We looked for a crystal with an elastic constant C44 of 50.2 GPa, give or take 3.0 GPa, among 12 crystals with the half-Heusler structure. Candidates were calculated one by one with PET-OMat-S in UPET. Earlier calculations have already provided the formation energy for all candidates. They are:

```
candidate  formation energy (eV/atom)
TiCoBi                        -0.2871
PdPtSi                        -0.6894
NbFeSb                        -0.3263
CoNiSi                        -0.0545
TaAlPt                        -0.6886
MgCuN                         -0.0196
TbNiSb                        -0.8997
HfNiPb                        -0.3070
CoPdSi                        -0.4051
MnAuSi                         0.0465
LiCdN                         -0.0006
CoPtSi                        -0.5365
```

The choice is guided by earlier results for crystals with the half-Heusler structure, where the elastic constant C44 is mostly lower when the formation energy is higher. A first calculation for TaAlPt gives an elastic constant C44 of 76.1 GPa. The result is above the target, so the next candidate should have a higher formation energy. NbFeSb, with -0.3263 eV/atom, comes out at 70.2 GPa. That is too high, so next comes a crystal with a higher formation energy: CoNiSi, at -0.0545 eV/atom. It gives 23.6 GPa. A linear estimate from the last two results points to a formation energy of about -0.2096 eV/atom. The closest remaining candidate is TiCoBi, at -0.2871 eV/atom, and it gives 47.3 GPa. That matches the target of 50.2 GPa, so the search ends here.